### Search over biaxial strain in the (001) plane for a target density in K3SbO4 (P-43n)

The task is to find the biaxial strain in the (001) plane at which the density of K3SbO4 (P-43n) reaches 2.989 g/cm³, within 0.010 g/cm³, using PET-OMat-S calculations in UPET 0.3.1. Runs are possible at -4.5, -3, -1.5 and 0 % only, so the answer has to be one of these settings.

A first run is made at 0 % and gives 2.927 g/cm³. The value so far is too low. Since stretching a crystal usually lowers its density, the next setting is -3 %, which gives 3.058 g/cm³.

Linear estimation from the last two runs gives about -1.4 %. At -1.5 %, the closest setting available, the result is 2.991 g/cm³. This is within the tolerance, and the search ends after three runs.